### Locating a chosen minimum direct gap among crystals of space group P2_1

Calculations with r2SCAN, carried out in VASP 6.6.1 for one candidate after another, are used to find which of 14 crystals of space group P2_1 has a minimum direct gap of 5.9 eV within 0.2 eV. The crystal structures had been relaxed beforehand with PBE.

The following table gives the mean atomic mass, known already, for all candidates.

```
candidate  mean atomic mass (u)
TiGeO4                    30.75
RbBiP2Se6                 83.02
ZrSiO4                    30.55
CsBiP2Se6                 87.77
Ru2SiGe                   75.71
YTaO4                     55.64
YNbO4                     40.97
LuNbO4                    55.31
SiCO4                     17.35
GaOs2P                   120.29
TiSiO4                    23.32
KBiP2Se6                  78.39
CsSbH2O4                  40.09
NaBiP2Se6                 76.77
```

Previous results for crystals of space group P2_1 indicate that a higher mean atomic mass mostly comes with a smaller minimum direct gap. Candidates are chosen with this in mind.

A first calculation, for YNbO4, yields a minimum direct gap of 3.5 eV.

This is too low, so a crystal with a lower mean atomic mass comes next: SiCO4, with 17.35 u. It gives 7.1 eV.

A straight line through the last two results puts the target at a mean atomic mass of about 25.22 u. Of the crystals left, TiSiO4 comes nearest, at 23.32 u, and gives 4.0 eV.

No further candidate remains whose mean atomic mass lies between 17.35 u and 23.32 u, the range in which the results so far and the rule of the search locate a crystal with 5.9 eV. The best approach to it was made by SiCO4, at 7.1 eV, and the search is concluded.